For TiO2 (P4_2/mnm), we look for the strain along [001] under uniaxial stress that brings the volume per atom to 10.08 Å³, allowing a tolerance of 0.01 Å³. Each run is a calculation with Buckingham in LAMMPS 22 Jul 2025. We should keep in mind that runs can only be made at the following settings: -2, -1, 0, +1 and +2 %.

At 0 %, the starting point, the result is 10.12 Å³.

The value so far is too high. Since stretching a crystal usually gives it more volume, the next setting should lie on the side this indicates, and so we take −2 %, which gives 10.03 Å³.

The straight line through the two most recent results crosses the target close to −0.9 %. So we run at −1 %, the nearest setting, and get 10.08 Å³.

That meets the tolerance, and we can stop after three runs.